## Tuning the lattice parameter a of In3Cu2Ag5 (Pm) by pressure

Search over pressure for In3Cu2Ag5 (Pm). Target lattice parameter a: 6.566 Å within 0.003 Å. Each run is a WC calculation in SIESTA. The available settings are 0, 1.5, 3 and 6 GPa. No others can be run.

The first run is at 0 GPa. It gives 6.590 Å. Pressure usually shortens the lattice parameters. The value so far is too high. So 3 GPa is tried next. It gives 6.555 Å. A straight line through the last two runs reaches the target at about 2.1 GPa. The nearest available setting is 1.5 GPa. It gives 6.567 Å. This lies within the tolerance. The search ends.